The question addressed here is which biaxial strain in the (0001) plane gives ScInO3 (R32) a density of 5.674 g/cm³, to within 0.010 g/cm³. Runs are carried out with PBE in GPAW 26.7.0. Runs may be carried out at -4.5, -3, -1.5 and 0 %, and at no other settings.

A first calculation at 0 % returns 5.500 g/cm³. It is known that stretching a crystal usually lowers its density. With the present value too low, the search therefore moves to -1.5 %, which returns 5.587 g/cm³. The last two points, joined by a straight line, meet the target at around -3.0 %. Taking the nearest available setting, -3 %, the result is 5.676 g/cm³. The result is within tolerance, which concludes the search.